# Selecting from crystals that contain iodine by maximum zone-centre phonon frequency without LO shift

The aim is to find, among 12 crystals that contain iodine, one with a maximum zone-centre phonon frequency without LO shift of 593.1 cm⁻¹, within 30.0 cm⁻¹. Candidates are calculated one after another with r2SCAN in GPAW. The table below gives the mean atomic mass of each candidate, known in advance.

| candidate | structure | mean atomic mass (u) |
|---|---|---|
| Ag3SI | R3 | 97 |
| Cu4ICl3 | P-43m | 61 |
| NaSr2SiI | P4mm | 71 |
| RbI | CsCl type | 106 |
| Cs2TeI6 | Fm-3m | 128 |
| NaBiPI | R3m | 97 |
| CsNaHI | P4mm | 71 |
| Sc3C2I | P-3m1 | 48 |
| CsGeI3 | cubic perovskite | 117 |
| Ca3AsI3 | Pm-3m | 82 |
| K2IBr | P4/mmm | 71 |
| KNaHI | P4mm | 47 |

Among crystals that contain iodine, a higher mean atomic mass mostly goes with a lower maximum zone-centre phonon frequency without LO shift, according to earlier results. The search uses this as a guide. The first calculation, for Ag3SI, gives 248.8 cm⁻¹. The result is below the target. A crystal with a lower mean atomic mass is next, NaSr2SiI at 71 u, and it gives 275.9 cm⁻¹. Too low. The search moves to a lower mean atomic mass and takes KNaHI (47 u). Its result is 767.1 cm⁻¹. A straight line through the last two results puts the target at a mean atomic mass of about 56 u. Of the remaining candidates, Cu4ICl3 comes nearest, with 61 u, and gives 226.1 cm⁻¹. The last two results, on a straight line, point to a mean atomic mass of about 52 u. Among those left, Sc3C2I is closest with 48 u. Its result is 587.9 cm⁻¹. That settles it: this is the crystal that was looked for.